Among 12 crystals that contain silicon, we seek one whose minimum direct gap equals 1.41 eV within 0.10 eV. The minimum direct gap is computed with PBE in the unnamed code, for a single candidate per run.

Previous calculations provide the mean nearest-neighbour distance of all candidates, and we summarise them in the table that follows.

```
candidate             mean nearest-neighbour distance (Å)
Si3GeO8 (Pmm2)                                      1.788
Si4Ge5Sn (I-4m2)                                    2.458
ZnSiP2 (I-42d)                                      2.299
Si14GeSn (P-42m)                                    2.392
TiSi3C4 (P3m1)                                      1.916
Zr2Si3C5 (P3m1)                                     1.971
Ru4Si3Ge (P2_1)                                     2.410
Sc2Si3N4O3 (P-42_1m)                                1.761
ZnHgSiTe4 (I-4)                                     2.616
SiO2 (Imma)                                         1.617
ZrSi6C7 (R3m)                                       1.919
Zr2HfSiO8 (Pmm2)                                    1.989
```

Previous results for crystals that contain silicon suggest a rule we can use here: a larger mean nearest-neighbour distance mostly comes with a smaller minimum direct gap. We pick candidates accordingly.

1. The first calculation, for Si14GeSn, gives 0.33 eV.
2. Since we are below the target, we move to a smaller mean nearest-neighbour distance. Zr2HfSiO8, at 1.989 Å, gives 1.64 eV.
3. Since we are above the target, we move to a larger mean nearest-neighbour distance. ZnSiP2, at 2.299 Å, gives 1.36 eV.

Hence this crystal is the one we set out to find, and the search ends.